Matching a wanted formation energy among crystals of space group R-3c

We look among 13 crystals of space group R-3c for a formation energy of −0.47 eV/atom, within 0.10 eV/atom. The formation energy is computed for a single candidate at a time, using PBE+U in VASP. The mean atomic mass of every candidate is already known. The table lists it.

<table>
<tr><th>candidate</th><th>mean atomic mass (u)</th></tr>
<tr><td>Ca3ScFeO6</td><td>28.82</td></tr>
<tr><td>Cd3CoNiO6</td><td>50.08</td></tr>
<tr><td>EuAl7Au3</td><td>84.70</td></tr>
<tr><td>Ca4MnO6</td><td>28.29</td></tr>
<tr><td>GdGa7Ir3</td><td>111.09</td></tr>
<tr><td>Sr3VCoO6</td><td>42.61</td></tr>
<tr><td>Ca3NiRhO6</td><td>34.35</td></tr>
<tr><td>Sr3ScCrO6</td><td>41.44</td></tr>
<tr><td>Ca3MnPtO6</td><td>42.39</td></tr>
<tr><td>Mg3NiRhO6</td><td>30.05</td></tr>
<tr><td>MgMnCd3O6</td><td>46.59</td></tr>
<tr><td>Ca3GaFeO6</td><td>31.07</td></tr>
<tr><td>Sr3NiRhO6</td><td>47.31</td></tr>
</table>

A rule of thumb guides the next pick. In earlier results for crystals of space group R-3c, those with a higher mean atomic mass mostly have a higher formation energy.

For Sr3ScCrO6, the first candidate, the formation energy is −3.19 eV/atom. Too low. GdGa7Ir3 has a higher mean atomic mass, namely 111.09 u, so it comes next. It gives −0.52 eV/atom. That matches the target of −0.47 eV/atom. The search ends here, after two runs.